Using PBE in VASP, I calculate the mean nearest-neighbour distance of one candidate at a time, looking among 11 crystals that contain magnesium for a value of 1.818 Å within 0.040 Å. For guidance, here is the mean atomic mass of each candidate, known beforehand.

| candidate | mean atomic mass (u) |
|---|---|
| YMgCdAu (F-43m) | 106 |
| Mg3Cd3Te5S (P31m) | 90 |
| MgZnPt6O8 (Pm-3) | 87 |
| MgVAs2 (P6_3/mmc) | 56 |
| MgZn2HgSe4 (Pmm2) | 84 |
| MgSnPb4Se6 (P2/m) | 120 |
| LiMg2Zn (Heusler) | 30 |
| MgInPd2 (Heusler) | 88 |
| Mg2Sn3O8 (P6_3mc) | 41 |
| MgZnSiO4 (C2/m) | 26 |
| KMgBi (P4/nmm) | 91 |

Among crystals that contain magnesium, a higher mean atomic mass has mostly gone with a larger mean nearest-neighbour distance in earlier results. This guides which candidate I try next. I start with MgSnPb4Se6, which gives 2.971 Å. Above the target, so the next candidate should have a lower mean atomic mass. Mg2Sn3O8, at 41 u, gives 2.066 Å. That is too high, so I turn to a crystal with a lower mean atomic mass: MgZnSiO4, at 26 u. It gives 1.791 Å. This is the crystal I was looking for, so the search ends here.